Suppose we want the lattice parameter b of SiGe3O8 (C2/m) to be 5.873 Å, within 0.020 Å. At which share of Ge replaced by Sn does this happen? We find out through calculations with MACE-MPA-0+D3(BJ), run in MACE. Only 0, 33.3, 66.7 and 100 % are available as settings for the runs, and any answer must be chosen from among them.

A first run at 100 % gives us 6.191 Å. Since the first run sat at the edge of the available settings and its value was too high, all remaining candidates lie on one side. Of these, 66.7 % comes next, and it gives 6.056 Å. Using a straight line through the last two points, we estimate that the target lies at about 22 %. The run at 33.3 %, the nearest available setting, yields 5.879 Å. That result is close enough to the target, 5.873 Å, and the search ends after three runs.

The following table sums up each run discussed so far, starting with the earliest.

```
share replaced (%)  b (Å)
100                 6.191
66.7                6.056
33.3                5.879
```